Searching over the biaxial strain in the (100) plane for a wanted in-plane stress of ZrHfSn2Pb4O12 (Amm2)

At which biaxial strain in the (100) plane does the in-plane stress of ZrHfSn2Pb4O12 (Amm2) reach -1.3 GPa? We allow a tolerance of 0.3 GPa and find the answer with PBEsol calculations in the unnamed plane-wave code. It helps to know from the start that runs are possible only at -1, -0.5, +0.5 and +1 % and at no setting in between.

The first run, at +1 %, gives 2.6 GPa.

Let us use what we know from physics. The current value is too high, and more stretching needs more tensile stress. That points us toward -0.5 %, and the calculation gives -1.4 GPa. This is close enough to the target of -1.3 GPa, so the search ends after two runs.